The question here is what biaxial strain in the (001) plane brings the density of AlN (zinc blende) to 3.169 g/cm³, within 0.005 g/cm³. Runs with PBE in CP2K are used to find it. The data set contains runs for -1.6, -0.8, 0, +0.8 and +1.6 %, and for no other settings.

At 0 %, the first calculation gives 3.216 g/cm³. The value so far is too high. Since stretching a crystal usually lowers its density, the next run uses +0.8 %, which gives 3.192 g/cm³.

Following a straight line through the two most recent runs, the target would be met at roughly +1.57 %. At +1.6 %, the nearest setting, the result is 3.170 g/cm³. This meets the target of 3.169 g/cm³ within the tolerance. The search took three runs in total.